### Searching crystals that contain selenium for a target maximum zone-centre phonon frequency without LO shift

The maximum zone-centre phonon frequency without LO shift of 13 crystals that contain selenium is calculated one by one with PET-MAD-S 1.6+D3(BJ) in UPET until one comes within 20 cm⁻¹ of 245 cm⁻¹. Earlier calculations give the following mean nearest-neighbour distance for each of the candidates.

| candidate | structure | mean nearest-neighbour distance (Å) |
|---|---|---|
| Cd2SeS | P-4m2 | 2.57 |
| H6Se4C13 | P-1 | 1.31 |
| Zn4TeSeS2 | Cm | 2.38 |
| In3SbSe4S2 | Cm | 2.64 |
| Mg3CdSeS3 | P3m1 | 2.46 |
| W2TeSe3 | Imm2 | 2.56 |
| GaInTeSe | P-6m2 | 2.60 |
| Zn2SeS | P-4m2 | 2.36 |
| AlGa2InSe4 | P3m1 | 2.50 |
| Zn3Be2SeS4 | R3m | 2.20 |
| InSb3Te4Se2 | Pm | 2.88 |
| In4Te2SeS | P3m1 | 2.71 |
| Al8Te3Se3S2 | Pm | 2.44 |

Since earlier results for crystals that contain selenium show that those with a larger mean nearest-neighbour distance mostly have a lower maximum zone-centre phonon frequency without LO shift, the mean nearest-neighbour distance of each candidate offered a guide to where its maximum zone-centre phonon frequency without LO shift would lie. Starting with Mg3CdSeS3, the calculation gives 401 cm⁻¹. This is above the target, and W2TeSe3 is chosen next for its larger mean nearest-neighbour distance of 2.56 Å. It yields 308 cm⁻¹. A straight line through the last two results puts the target at a mean nearest-neighbour distance of about 2.63 Å. Of the candidates left, In3SbSe4S2 comes nearest (2.64 Å), and it gives 304 cm⁻¹. The result is too high. Turning to a larger mean nearest-neighbour distance, the next candidate is In4Te2SeS (2.71 Å), which gives 245 cm⁻¹. The search ends here, as this crystal is the one that was looked for.